Goal: among 11 crystals of space group P-42m that contain nitrogen, one with a lattice parameter a of 4.71 Å, within 0.01 Å. The lattice parameter a is calculated per candidate with MACE-MPA-0 in MACE. The mean atomic mass needs no new calculation. Its values for all candidates are:

| candidate | mean atomic mass (u) |
|---|---|
| Ga5InAs2N8 | 45.33 |
| GaIn6BN8 | 55.09 |
| ScAl2GaN4 | 28.08 |
| ScGa2InN4 | 44.41 |
| AlIn6BN8 | 52.42 |
| Al2GaInN4 | 36.82 |
| ScIn6BN8 | 53.55 |
| AlGaIn2N4 | 47.80 |
| AlGaB2N4 | 21.79 |
| Sc2Ga5InN8 | 41.59 |
| Al2Ga5InN8 | 39.34 |

Earlier results for crystals of space group P-42m that contain nitrogen suggest a rule. Those with a higher mean atomic mass mostly show a larger lattice parameter a, and this steers the choice. For AlIn6BN8, the first candidate, the calculation gives 4.76 Å. The result exceeds the target. We pick a crystal with a lower mean atomic mass, AlGaIn2N4 at 47.80 u, and obtain 4.70 Å. The search ends with this crystal, which meets the target after two runs.